## Setting the Grüneisen parameter of BaSe (rock salt) by varying the pressure

At what pressure does the Grüneisen parameter of BaSe (rock salt) reach 1.31, to within 0.02? We answer this with PBEsol calculations in Quantum ESPRESSO. Since calculations could be done at 0, 1.5, 3 and 6 GPa only, the question must be answered among these values.

The search opens with a run at 0 GPa, which gives 1.46. Starting from the end of the range gave a value that was too high. That leaves settings on one side only. With 1.5 GPa the result is 1.36. Moving in the same direction again, to 6 GPa, gives 1.15. Drawing a straight line through the last two results, we expect the target near 2.6 GPa. We therefore run at 3 GPa, the closest available setting, and obtain 1.28. The target of 1.31 lies between the results for 1.5 GPa and 3 GPa, which are neighbouring settings, but neither result is within the tolerance. The closer of the two is 3 GPa, at 1.28. A straight line between them would reach the target at about 2.4 GPa.